For Ba4Ti3O10 (Cmce), we look for the strain along [010] under uniaxial stress that brings the density to 6.175 g/cm³, within 0.004 g/cm³. The runs are done with PBEsol in Quantum ESPRESSO 7.5. Runs can only be done at -2.25, -1.5, -0.75 and 0 %. Nothing in between is available.

Starting at 0 %, the calculation returns 6.092 g/cm³.

So far the result is too low. It is known that stretching a crystal usually lowers its density. This points to -0.75 % as the next setting, and it gives 6.121 g/cm³.

A straight line through the two latest runs crosses the target at about -2.15 %. The run at -2.25 %, nearest to this, gives 6.174 g/cm³.

This lies within the tolerance, and the search ends.